Searching among crystals of space group P4_2/mnm for a chosen refractive index at 193 nm

The question here is which of 9 crystals of space group P4_2/mnm has a refractive index at 193 nm of 2.09, to within 0.05. I calculated the refractive index at 193 nm of the candidates one after another with PBEsol, using VASP. The band gap of every candidate is known from earlier calculations and is given in the following table.

```
candidate  band gap (eV)
In3Fe              0.165
LiO                3.099
Ta2ZnO6            2.804
Ta2PdO6            0.000
BeS                3.109
In3Os              0.366
BeO                7.050
KO                 1.806
NaO                2.236
```

Earlier results for crystals of space group P4_2/mnm show that those with a larger band gap mostly have a higher refractive index at 193 nm. I used this trend to guide the choice of candidates. My first calculation was for KO, giving 1.68. Since the result is below the target, the next candidate was Ta2ZnO6, with a larger band gap of 2.804 eV. This gave 1.61. The result for Ta2ZnO6 moved away from the target, contrary to the rule of thumb, so the band gap is evidently not all that matters. I continued the search nonetheless. With the result too low, I selected BeS, which has a larger band gap of 3.109 eV. It yielded 3.76. This is too high, so I turned to a crystal with a smaller band gap: LiO, whose band gap is 3.099 eV. It gave 2.12. With this result inside the tolerance, I identified this crystal as the one sought.